We search 11 crystals that contain cadmium for a Debye temperature of 171.31 K, allowing 10.00 K. One candidate at a time is calculated with r2SCAN+D3(BJ) in the unnamed plane-wave code. Earlier calculations give the mean nearest-neighbour distance of each candidate:

\begin{tabular}{lr}
\hline
candidate & mean nearest-neighbour distance (Å) \\
\hline
Na6CdBr8 (Fm-3m) & 2.872 \\
CdSnP2 (I-42d) & 2.525 \\
CdTe (wurtzite) & 2.822 \\
CdS (wurtzite) & 2.531 \\
Cd3TeS2 (I-4m2) & 2.594 \\
BeCdSn2P4 (I-4) & 2.321 \\
ZnGaIn3CdO8 (R3m) & 2.055 \\
TiCd2SiO6 (Fm-3m) & 1.950 \\
Sc3ZnGaCdO8 (R3m) & 2.032 \\
Na6CdI8 (Fm-3m) & 3.110 \\
CdSe (wurtzite) & 2.641 \\
\hline
\end{tabular}

Among crystals that contain cadmium, a larger mean nearest-neighbour distance mostly goes with a lower Debye temperature, as earlier results show. The search uses this to pick candidates. The calculation for ZnGaIn3CdO8, the first candidate, gives 413.77 K. The value exceeds the target. A crystal with a larger mean nearest-neighbour distance is next, Cd3TeS2 with 2.594 Å, and it gives 187.05 K. Joining the last two results by a straight line gives a mean nearest-neighbour distance of about 2.631 Å. Among those left, CdSe, at 2.641 Å, is nearest. Its result is 176.39 K. Its value matches the target of 171.31 K within the tolerance, so this is the crystal we were looking for.